Using UPET with PET-MAD-S 1.6, we calculate the density of one candidate at a time until one of the 13 crystals that contain nitrogen comes within 0.2 g/cm³ of 5.3 g/cm³. The table below lists the mean atomic mass of each candidate, which is already known.

<table>
<tr><th>candidate</th><th>structure</th><th>mean atomic mass (u)</th></tr>
<tr><td>ZnAlNO</td><td>Pmc2_1</td><td>30.6</td></tr>
<tr><td>LiScBr2N2</td><td>P2_1/c</td><td>40.0</td></tr>
<tr><td>TiNb5C3N3</td><td>Cm</td><td>49.2</td></tr>
<tr><td>Mg2AsN3</td><td>Cmc2_1</td><td>27.6</td></tr>
<tr><td>HfZn2SnN4</td><td>Pc</td><td>60.5</td></tr>
<tr><td>Si2Ge3SnN8</td><td>P1</td><td>36.1</td></tr>
<tr><td>ZrCdN2</td><td>P3m1</td><td>57.9</td></tr>
<tr><td>Zr4HfC2N3</td><td>Cm</td><td>60.9</td></tr>
<tr><td>YAlIn2N4</td><td>I-42m</td><td>50.2</td></tr>
<tr><td>YAlGa2N4</td><td>P-42m</td><td>38.9</td></tr>
<tr><td>Ta4CN3</td><td>Fmm2</td><td>97.2</td></tr>
<tr><td>Zr3N2</td><td>R-3c</td><td>60.3</td></tr>
<tr><td>Sc3Al2BN6</td><td>Amm2</td><td>23.6</td></tr>
</table>

The search is guided by a trend seen in earlier results for crystals that contain nitrogen, where a higher mean atomic mass mostly goes with a higher density. The first candidate is ZrCdN2, and its density comes out as 6.9 g/cm³. The result is above the target, so the next candidate should have a lower mean atomic mass. We take TiNb5C3N3, whose mean atomic mass is 49.2 u, and get 7.5 g/cm³. The result for TiNb5C3N3 moved away from the target, against the rule of thumb. So mean atomic mass is not all that counts, and we carry on with the search. To bring the result down, we pick a crystal with a lower mean atomic mass, namely YAlGa2N4 at 38.9 u. The calculation gives 5.1 g/cm³. That is within the tolerance, so this crystal is the one we wanted.